This search seeks the strain along [0001] under uniaxial stress for which Co5Pd3 (P-6m2) has a mean nearest-neighbour distance of 2.517 Å, with a tolerance of 0.001 Å. Each run is a MACE-MPA-0 calculation performed in MACE. Within this study, a crystal can be evaluated at -0.5, 0, +0.5 and +1 % only.

Starting at 0 %, one obtains 2.522 Å.

The result up to this point is too high. Given that stretching a crystal usually moves its atoms apart, the setting -0.5 % is examined next. It gives 2.517 Å. The run at -0.5 % gives 2.517 Å, which lies within the tolerance. The search thus ends after two runs.